**Setting the mean nearest-neighbour distance of GaS (P6_3/mmc) by varying the shear strain between [1-100] and [11-20]**

Calculations with r2SCAN+D3(BJ) in the unnamed code are used to find the shear strain between [1-100] and [11-20] at which GaS (P6_3/mmc) has a mean nearest-neighbour distance of 2.3229 Å, to within 0.0005 Å. Calculations are available for 0, +1.12, +2.25 and +3.38 % only.

Starting at 0 %, a value of 2.3260 Å is obtained. A value that is too high was obtained in the first run, which used the extreme setting. Only one side is therefore left, and +1.12 % is run next, giving 2.3226 Å. This is within the tolerance, and the search is ended.